Among 10 crystals that contain sulfur, we are looking for one whose band gap is 2.22 eV, to within 0.09 eV. Each candidate is calculated in turn with TPSS in VASP. All calculations start from crystal structures relaxed with PBE. We already know the mean atomic mass of all candidates, as the following table shows.

\begin{tabular}{lr}
\hline
candidate & mean atomic mass (u) \\
\hline
MgMnS2 (P-4m2) & 35.84 \\
ZrHf2TiS8 (C222) & 62.71 \\
LuTaS2 (P-6m2) & 105.01 \\
TaPbS2 (P6\_3/mmc) & 113.07 \\
ZnS (zinc blende) & 48.72 \\
CdS (rock salt) & 72.23 \\
ZrHfS3O (Amm2) & 63.65 \\
Nb2WSnS8 (C2/m) & 62.07 \\
ZnS (P6\_3mc) & 48.72 \\
Au3Bi2PS6 (P-3m1) & 102.68 \\
\hline
\end{tabular}

For crystals that contain sulfur, earlier results point to an opposite trend: a higher mean atomic mass mostly means a smaller band gap. That trend guides our choice.

We begin with CdS, which gives 0.48 eV. That is too low, so next we take a crystal with a lower mean atomic mass: ZnS (zinc blende), whose mean atomic mass is 48.72 u. It gives 2.21 eV. This crystal matches the target of 2.22 eV, so the search ends after two runs.